Among 14 point defects in crystals that contain indium, we look for one that reaches a defect formation energy of 7.63 eV, within 0.40 eV, calculating each candidate with MACE-MPA-0 in MACE.

We know the outward shift of the neighbours of each candidate from earlier calculations, and the table shows these values.

| candidate | crystal structure | defect | mean outward shift of neighbours (Å) |
|---|---|---|---|
| MgIn2O4 | spinel | O vacancy, cell of 27 atoms | 0.1 |
| AlIn2As3 | I-4m2 | Al vacancy, cell of 29 atoms | -0.1 |
| In2Si2O7 | C2/m | O vacancy (site 2 of 3), cell of 32 atoms | -0.3 |
| Ga2In2Sb3As | Cm | Ga vacancy (next to 4 Sb), cell of 31 atoms | -0.3 |
| YScInN3 | P3m1 | Y vacancy, cell of 23 atoms | 0.1 |
| ScAlInN3 | P3m1 | Al-on-In antisite, cell of 24 atoms | -0.1 |
| InSb | wurtzite | In-on-Sb antisite, cell of 36 atoms | 0.0 |
| GaInO3 | P6_3/mmc | In vacancy, cell of 29 atoms | 0.3 |
| Zn2Al3InO8 | Cm | O vacancy (site 2 of 8), cell of 27 atoms | 0.1 |
| GaInN2 | P-4m2 | Ga-on-In antisite, cell of 32 atoms | -0.2 |
| Y2InCu | P4/mmm | Cu-on-In antisite, cell of 32 atoms | -0.1 |
| MgAlInO4 | Imma | Al vacancy, cell of 27 atoms | 0.3 |
| InPt6Sb | P4/mmm | In vacancy, cell of 31 atoms | -0.1 |
| GaInAs2 | R3m | In vacancy, cell of 27 atoms | -0.4 |

Earlier results for point defects in crystals that contain indium guide the search. In these crystals, the defect formation energy is mostly higher when the outward shift of the neighbours is larger.

The search starts with the O vacancy in In2Si2O7, whose defect formation energy comes out as 5.48 eV. The result lies below the target. We therefore turn to the Ga-on-In antisite in GaInN2, whose outward shift of the neighbours of -0.2 Å is larger, and obtain -1.10 eV. Here the rule of thumb fails: the Ga-on-In antisite in GaInN2 moves away from the target, which shows that the outward shift of the neighbours is only part of the picture. A larger outward shift of the neighbours should raise the value, so we try the In vacancy in GaInO3 (0.3 Å) and find 7.89 eV. This value meets the target of 7.63 eV, so the search has found its crystal.